## Selecting a crystal with a target lattice parameter a from crystals of space group I-42d that contain selenium

From 10 crystals of space group I-42d that contain selenium, a crystal with a lattice parameter a of 5.8705 Å, within 0.0100 Å, was sought. Each candidate was calculated individually with HSE06 in the unnamed plane-wave code. For all candidates, the mean atomic mass had been determined previously. The values are listed below.

\begin{tabular}{lr}
\hline
candidate & mean atomic mass (u) \\
\hline
ScCuSe2 & 66.61 \\
GeSe2 & 76.86 \\
ScAgSe2 & 77.69 \\
InCuSe2 & 84.08 \\
LiGaSe2 & 58.65 \\
GaAgSe2 & 83.88 \\
LiAlSe2 & 47.97 \\
InAgSe2 & 95.16 \\
Cd2SeS & 83.96 \\
GaCuSe2 & 72.80 \\
\hline
\end{tabular}

The choice was guided by earlier results for crystals of space group I-42d that contain selenium, in which a higher mean atomic mass mostly went with a larger lattice parameter a.

The search began with ScAgSe2, which gave 6.0754 Å.

The result was too high, so a crystal with a lower mean atomic mass was chosen next: LiGaSe2, with a mean atomic mass of 58.65 u. It gave 5.8701 Å.

The target was reached with LiGaSe2, which gave 5.8701 Å after two runs in total.